Search for a target effective hole mass among crystals that contain silicon

Out of 14 crystals that contain silicon, I wanted one whose effective hole mass came to 1.5 mₑ within 0.1 mₑ. I ran LDA calculations in CP2K 2026.2, one candidate after another. The band gap of each candidate was already known from earlier calculations:

| candidate | structure | band gap (eV) |
|---|---|---|
| Si5C7 | P1 | 0.9 |
| SiH | P-3m1 | 1.9 |
| ZrSiC2 | P3m1 | 0.6 |
| Si7Ge | Amm2 | 0.4 |
| Si5GeSn2 | P-42m | 0.3 |
| Mg2SiSnN4 | Ama2 | 1.1 |
| Si5GeC6 | P31m | 2.3 |
| SiGe | wurtzite | 0.4 |
| MgSiAsP | I2_12_12_1 | 1.3 |
| Si9Sn | I-4 | 0.5 |
| Si5PbC6 | Cm | 1.0 |
| Mg2SiGeN4 | P2_1 | 3.7 |
| Ti3Si4SnS16 | I-4m2 | 0.4 |
| SiGe4SnN8 | C2/m | 1.9 |

In earlier results for crystals that contain silicon, the effective hole mass was mostly larger when the band gap was larger, which I used to pick the next candidate.

The first candidate was MgSiAsP, and its effective hole mass came out as 0.3 mₑ.

The result was below the target, so the next candidate needed a larger band gap. I chose Mg2SiGeN4 (3.7 eV), which gave 1.5 mₑ.

The result was within the tolerance, so the search among the crystals ended here after two runs.